BN (zinc blende): setting the phonon-limited electron mobility at 300 K across the stress by varying the strain along [001] under uniaxial stress

The question is at which strain along [001] under uniaxial stress the phonon-limited electron mobility at 300 K across the stress of BN (zinc blende) reaches 900.01 cm²/(V s), within 10.00 cm²/(V s). This is answered by calculations with PBEsol in Quantum ESPRESSO. For the mobility, the bands were fitted to HSE06 in VASP, and the electron–phonon couplings come from a GGA in Quantum ESPRESSO. Calculations can be carried out at 0, +1.2, +2.4 and +3.6 % only.

A first calculation was made at 0 %, giving 1145.82 cm²/(V s). +2.4 % was taken next, giving 897.46 cm²/(V s). This follows because the first run, made at an extreme setting, was too high, so only settings on one side were left. The result is close enough to the target of 900.01 cm²/(V s), and two runs were needed in total. If the runs are interpolated, exactly 900.01 cm²/(V s) corresponds to about +2.38 %.